Here the question is which of 12 crystals of space group C2/m gives a Young's modulus of 149.2 GPa. A deviation of 10.0 GPa is allowed. The Young's modulus is calculated candidate by candidate, using MACE-MPA-0 in MACE.

Earlier calculations give the volume per atom of each candidate. The table lists them.

| candidate | volume per atom (Å³) |
|---|---|
| HfTiNb2C4 | 11.404 |
| Mn2ZnNi4Ge | 12.135 |
| ZrNbCo4Si4 | 12.978 |
| TiRuSb2O6 | 13.059 |
| Mg2Al3GaO8 | 9.827 |
| Zn4Cu | 13.967 |
| Hf5Ti3N8 | 10.977 |
| V2CoNiSi8 | 14.033 |
| Sr2LaTaN4 | 15.846 |
| Ta2Nb4C3 | 13.987 |
| Ta2Nb5P7 | 15.893 |
| Mg5ZnSe6 | 20.589 |

For crystals of space group C2/m, earlier results link two properties. When the volume per atom is larger, the Young's modulus is mostly lower. The search follows this trend.

The search begins with Zn4Cu. The Young's modulus is 86.4 GPa. The result is below the target. A crystal with a smaller volume per atom is needed. Mn2ZnNi4Ge has a volume per atom of 12.135 Å³, and it gives 153.1 GPa. That is close enough to 149.2 GPa. So this crystal is the answer. It took two runs.